For LiLaRu2O6 (P4/mmm), we look for the pressure that brings the volume per atom to 11.476 Å³, allowing a deviation of 0.060 Å³, and we do so by running PET-OMat-S calculations in UPET 0.3.1. The only settings at which we can run the calculation are 0, 5, 10 and 20 GPa.

Our first run is made at 0 GPa and returns 12.119 Å³.

We know that pressure lowers the volume per atom. With the current value too high, this points us toward 10 GPa, and the run there gives 11.493 Å³.

The result therefore lies close enough to the target of 11.476 Å³, and we stop after two runs.